Which of 14 crystals of space group P-4m2 has a band gap of 3.52 eV, within 0.10 eV? Candidates are calculated one at a time with PW91 in FLEUR. Crystal structures come from a prior relaxation with PBEsol.

The mean atomic mass of each candidate is already known:

| candidate | mean atomic mass (u) |
|---|---|
| KNbCuN2 | 44.7 |
| Ba2Na2H3F3 | 38.1 |
| SiGeSn2 | 84.5 |
| LiCuPbN2 | 61.1 |
| InBN2 | 38.4 |
| Bi2SeCl2O | 97.3 |
| Ca2Si3Pb3 | 98.3 |
| Pb2TeSe | 155.2 |
| LuNbO4 | 55.3 |
| TaW7 | 183.5 |
| Co3Ni3Ru2 | 69.4 |
| Cd2SeS | 84.0 |
| HfGeO4 | 52.5 |
| Mg2SeS | 39.9 |

Among crystals of space group P-4m2, earlier results show that a higher mean atomic mass mostly goes with a smaller band gap. This guides the choice of candidates.

First, InBN2 is calculated. Its band gap is 0.85 eV.

Too low. A candidate with a lower mean atomic mass is next, Ba2Na2H3F3 (38.1 u), which gives 3.46 eV.

This crystal is the one sought, and the search ends.